### Selection from crystals of space group R-3m by band gap

Among 17 crystals of space group R-3m, one with a band gap of 2.033 eV, within 0.100 eV, was sought. Each candidate was calculated in turn with PBE0 in VASP. The structures used here came from an earlier relaxation with PBE. The table below lists the known mean atomic mass of each candidate.

| candidate | mean atomic mass (u) |
|---|---|
| Rb2O | 62 |
| CsAgF2 | 70 |
| Si4Ge | 37 |
| NaBiS2 | 74 |
| Pb2TeSe | 155 |
| Pb4SeS3 | 125 |
| V2O5 | 26 |
| MgSnSe2 | 75 |
| CuAg3Br2Cl2 | 77 |
| Cs2O | 94 |
| ScInN2 | 47 |
| CsAuF2 | 92 |
| ScGaN2 | 36 |
| Al4C3 | 21 |
| SnPbTe2 | 145 |
| Si3Ge3N8 | 30 |
| Sn2SbBr | 110 |

Previous results for crystals of space group R-3m indicated that the band gap mostly fell as the mean atomic mass rose, those with a higher mean atomic mass having a smaller band gap. The search followed this.

First, CuAg3Br2Cl2 was calculated: 2.428 eV. Being too high, the result pointed to a higher mean atomic mass. CsAuF2 (92 u) was calculated next and gave 2.775 eV. With CsAuF2, the result moved away from the target despite its mean atomic mass. The rule of thumb did not hold here, and the search went on. Being too high, the result pointed to a higher mean atomic mass. Sn2SbBr (110 u) was calculated next and gave 0.637 eV. A straight line through the last two results put the target at a mean atomic mass of about 98 u. Of the candidates left, Cs2O came nearest, at 94 u, and gave 2.079 eV. That result was within the tolerance, and the search among the crystals ended with this one.